The question addressed was which of 11 crystals that contain chlorine would have a band gap of 1.2 eV with a tolerance of 0.2 eV. Calculations with PBE in FLEUR were performed on one candidate at a time. Structural relaxation had been carried out separately, with r2SCAN, prior to these calculations. The mean atomic mass of each candidate was already known and is listed in the following table.

| candidate | mean atomic mass (u) |
|---|---|
| Cs2AgBiCl6 (Fm-3m) | 79.54 |
| InCdS2Cl (P2/m) | 65.36 |
| LiAgCl2 (R-3m) | 46.43 |
| NaAgCl2 (P4/mmm) | 50.44 |
| Rb2TiCl6 (Fm-3m) | 47.94 |
| Li2BrCl (P4/mmm) | 32.31 |
| SnPbCl2F2 (P4mm) | 72.47 |
| NaAuCl2 (P4/mmm) | 72.72 |
| GaCdS2Cl (P2/m) | 56.34 |
| CsSnIBrCl (P4/mmm) | 98.77 |
| CaCl2 (fluorite) | 36.99 |

In earlier results for crystals that contain chlorine, crystals whose mean atomic mass was higher mostly had a smaller band gap. Candidates were chosen with this in mind.

The search began with InCdS2Cl, which gave a band gap of 0.7 eV. To raise the result, a candidate with a lower mean atomic mass was selected, namely GaCdS2Cl (56.34 u). It gave 0.7 eV. As the value fell short of the target, the next candidate was Rb2TiCl6, whose mean atomic mass was lower at 47.94 u. The result was 2.1 eV. A linear estimate based on the last two results gave a mean atomic mass of about 53.34 u. The candidate NaAgCl2, with 50.44 u, was closest and resulted in 1.3 eV. The crystal was therefore the one sought, and the search concluded.